This search looks for a band gap of 1.864 eV, within 0.200 eV, among 10 crystals of two elements. Each candidate is calculated in turn, using revPBE in ABINIT 10.8.3. The table lists the mean nearest-neighbour distance of each candidate from earlier calculations.

```
candidate,structure,mean nearest-neighbour distance (Å)
InSb,zinc blende,2.899
SiO2,Fd-3m,1.617
Y2O3,P6/mmm,2.310
ZnTe,zinc blende,2.704
GaP,wurtzite,2.398
InP,zinc blende,2.597
MgAu,CsCl type,2.886
SiO2,rutile,1.774
ZrW2,cubic Laves,2.872
SrS,rock salt,3.057
```

The choice follows a trend seen in earlier results for crystals of two elements. When the mean nearest-neighbour distance is larger, the band gap is mostly smaller.

Candidate 1 is InP, with a result of 0.423 eV.

This is too low. So a crystal with a smaller mean nearest-neighbour distance is next: Y2O3, with 2.310 Å. It gives 1.974 eV.

This is the crystal the search looked for.